Target density of states near the Fermi level in crystals that contain molybdenum

Among 12 crystals that contain molybdenum, one with a density of states near the Fermi level of 1.27 states/eV per atom, within 0.03 states/eV per atom, is sought. The density of states near the Fermi level is obtained with PBE in VASP, one candidate per run. The crystal structures were relaxed with r2SCAN before these calculations. The following table gives the known mean atomic mass of each candidate.

```
candidate   structure  mean atomic mass (u)
Rh3Mo2          P-3m1                   100
Ru9Mo           P-6m2                   101
AlMo3           Pm-3n                    79
NbMoN2          P-3m1                    54
CsHgMoS4        F-43m                    80
Ti3MoSi4           Pm                    44
RuMoN2           P3m1                    56
TiMoC             R3m                    52
Ti2PtMoSi4         Pm                    62
Mo2N           rutile                    69
Ta2NbWMo2        Cmm2                   138
Pt3Mo2          P-3m1                   155
```

Among crystals that contain molybdenum, a higher mean atomic mass has mostly gone with a higher density of states near the Fermi level in earlier results. The choice of candidates follows this trend.

1. For the first candidate, Ti2PtMoSi4, the density of states near the Fermi level comes out as 0.66 states/eV per atom.
2. Below target. Next is Ta2NbWMo2, chosen for its higher mean atomic mass (138 u), with the result 0.69 states/eV per atom.
3. The value falls short of the target, so the search moves to a higher mean atomic mass. Pt3Mo2, at 155 u, gives 1.27 states/eV per atom.

The result matches the target of 1.27 states/eV per atom within the tolerance, so this crystal is the one sought.